Which of 13 crystals of the Cu3Au type has a transverse speed of sound of 1.467 km/s, within 0.070 km/s? The transverse speed of sound is calculated for one candidate at a time with PBEsol in Quantum ESPRESSO. Known beforehand is the mean atomic mass of every candidate:

```
candidate  mean atomic mass (u)
VZn3                      61.77
LiLa3                    105.92
Li3As                     23.94
Cd3Cu                    100.19
Au3Pd                    174.33
NaPb3                    161.15
LiCd3                     86.04
Al3Cu                     36.12
ZrCo3                     67.01
FeNi3                     57.98
ScGa3                     63.53
Pt3Ir                    194.37
Pd3Sn                    109.49
```

For crystals of the Cu3Au type, earlier results link mean atomic mass and transverse speed of sound. A higher mean atomic mass usually comes with a lower transverse speed of sound. The next candidate is chosen on this basis.

First comes Al3Cu, with a transverse speed of sound of 3.110 km/s. This is above the target. A candidate with a higher mean atomic mass is needed, and NaPb3 (161.15 u) is chosen. It gives 1.191 km/s. The result is below the target, so a crystal with a lower mean atomic mass comes next. This is LiLa3, with 105.92 u. Its result is 1.347 km/s. By a straight line through the last two results, the target lies near a mean atomic mass of 63.44 u. ScGa3 comes closest among the rest (63.53 u) and gives 2.633 km/s. A linear estimate from the last two results gives a mean atomic mass of about 101.96 u. The nearest remaining candidate is Cd3Cu, with 100.19 u. Its result is 1.426 km/s. Cd3Cu gives 1.426 km/s, which meets the target of 1.467 km/s. The search needed five runs.